## Biaxial strain in the (0001) plane and the mean nearest-neighbour distance of B3Sb2P (P3m1)

At which biaxial strain in the (0001) plane does the mean nearest-neighbour distance of B3Sb2P (P3m1) come to 2.129 Å, within 0.002 Å? I used r2SCAN calculations in the unnamed plane-wave code to find out. I can only run the calculation at the following settings: -1, 0, +1 and +2 %.

A first calculation at 0 % gives 2.108 Å.

The current value is too low. From physics, stretching a crystal usually moves its atoms apart. The next setting is therefore +2 %, and there the value is 2.130 Å.

That result lies close enough to the target of 2.129 Å, and the search stops after two runs.

An interpolation between the runs gives about +1.91 % for exactly 2.129 Å.